**Dependence of the mean nearest-neighbour distance of Al4C3 (R-3m) on biaxial strain in the (0001) plane**

For Al4C3 (R-3m), the biaxial strain in the (0001) plane yielding a mean nearest-neighbour distance of 1.947 Å to within 0.002 Å is sought. PET-OMat-S+D3(BJ) calculations with UPET are used for this purpose. Calculations were restricted to -1.5, 0, +1.5 and +3 %.

The first run, at 0 %, gives 1.959 Å.

-1.5 % was tried next, because the value so far was too high and stretching a crystal usually moves its atoms apart. It gave 1.947 Å. This satisfies the target of 1.947 Å: at -1.5 %, a value of 1.947 Å is obtained after two runs.